**An ionisation energy target and a screen of films that contain selenium**

Which of these 13 films that contain selenium has an ionisation energy of 5.0 eV, give or take 0.1 eV? One candidate at a time, PBE calculations in the unnamed code answer that.

The table below lists the mean nearest-neighbour distance of each candidate, as known from earlier calculations.

| candidate | crystal structure | film | mean nearest-neighbour distance (Å) |
|---|---|---|---|
| Cd5Se4S(100) | Imm2 | 8.7 Å | 2.5853 |
| InCuSe2(110) | I-42d | 6.2 Å | 2.4350 |
| Cd2TeSe(11-20) | P3m1 | 6.8 Å | 2.6789 |
| MgHgTeSe(11-20) | R3m | 6.7 Å | 2.6540 |
| Mg2Zn3SnSe3S3(10-10) | P31m | 12.1 Å | 2.4347 |
| GeSnTeSe(11-20) | R3m | 19.1 Å | 2.7597 |
| CdHg2Te2Se(11-20) | P3m1 | 4.6 Å | 2.7056 |
| Mg5TeSe3S(100) | Imm2 | 4.3 Å | 2.4923 |
| Zn4Te2SeS(010) | Cm | 4.2 Å | 2.3908 |
| Zn3Cd3TeSe3S2(10-10) | P31m | 12.6 Å | 2.4488 |
| Sc2GeTe3Se(100) | Imm2 | 14.5 Å | 2.7303 |
| Sb4Te3Se3(110) | C2/m | 14.0 Å | 2.7526 |
| HfSe2(001) | P2_1/c | 13.2 Å | 2.6072 |

Going by earlier results for films that contain selenium, those with a larger mean nearest-neighbour distance mostly have a lower ionisation energy. This guides which one to try.

I began with GeSnTeSe(11-20) and got an ionisation energy of 4.6 eV. With the last result too low, HfSe2(001) follows (mean nearest-neighbour distance 2.6072 Å, which is smaller), and it gives 5.4 eV. From a linear estimate, the target should be near a mean nearest-neighbour distance of 2.6835 Å. Among the remaining crystals, Cd2TeSe(11-20) (2.6789 Å) is closest and gives 5.6 eV. That moved away from the target for Cd2TeSe(11-20), so the rule based on mean nearest-neighbour distance clearly has limits. To bring the value down, Sb4Te3Se3(110) is next, as its mean nearest-neighbour distance is larger (2.7526 Å). The result is 5.0 eV. So Sb4Te3Se3(110) does it, giving 5.0 eV, after four runs.